The question here is at which strain along [100] under uniaxial stress the transverse strain of Ta2W3 (Fmmm) comes within 0.060 % of 0.298 %. I answered it with PBEsol calculations in VASP. My runs can be set up at -2, -1, +1 and +2 % and nowhere else.

The first run, at +2 %, gives -0.667 %. The current value is too low. From physics, a crystal that is stretched in one direction usually shrinks across it. The next setting is therefore +1 %, and there the value is -0.335 %. A straight line through the two latest runs points to about -0.9 %. The nearest available setting is -1 %, where I obtained 0.313 %. This is within the tolerance, so I ended the search here.